### Finding the biaxial strain in the (001) plane at which ZrNbPb2O6 (P4/mmm) reaches a chosen mean nearest-neighbour distance

For ZrNbPb2O6 (P4/mmm), the task is to find the biaxial strain in the (001) plane at which the mean nearest-neighbour distance comes to 2.2247 Å, give or take 0.0010 Å. The runs were done with SevenNet-0 in SevenNet. Keep in mind that we can only run the calculations at -1, 0, +1 and +2 %, so the answer has to be one of those settings.

I started at +1 %, which gives 2.2308 Å. The current result is too high, and stretching a crystal usually moves its atoms apart. Putting those two together, the next setting to try was -1 %. It gave 2.2153 Å. The last two points, joined by a straight line, hit the target at about +0.2 %. The nearest setting to that is 0 %, which comes out at 2.2254 Å. This is close enough to the target of 2.2247 Å, and the search ends after three runs.